This page tracks a search through 11 crystals of space group R-3m for a volume per atom of 23.12 Å³ within 0.70 Å³, with each candidate calculated separately in VASP at the PBE level.

For guidance, the table below gives the known mean atomic mass of each candidate.

| candidate | mean atomic mass (u) |
|---|---|
| SiBi2Te5 | 135.51 |
| Sr4Er | 103.55 |
| Zr2Si | 70.18 |
| Sn4Se3 | 101.68 |
| CaNb | 66.49 |
| Zr2Zn2N3 | 50.75 |
| Zr | 91.22 |
| LuVGa2 | 91.34 |
| SiC2 | 17.37 |
| Sn3H2 | 71.63 |
| Fe3Pt2 | 111.54 |

For crystals of space group R-3m, earlier results suggest that the mean atomic mass and the volume per atom mostly rise together, so those with a higher mean atomic mass tend to have a larger volume per atom. This guides the choice.

The first candidate is Zr2Si, and its volume per atom comes out as 21.71 Å³.

Below target. A candidate with a higher mean atomic mass is taken: Sn3H2, mean atomic mass = 71.63 u, giving 18.69 Å³.

With Sn3H2 the value moved the wrong way, so factors other than the mean atomic mass must play a part. The search goes on. Because the result is too low, we choose Zr next, whose mean atomic mass of 91.22 u is higher. Its value is 23.09 Å³.

This is the crystal we were looking for, so the search ends here, after three runs.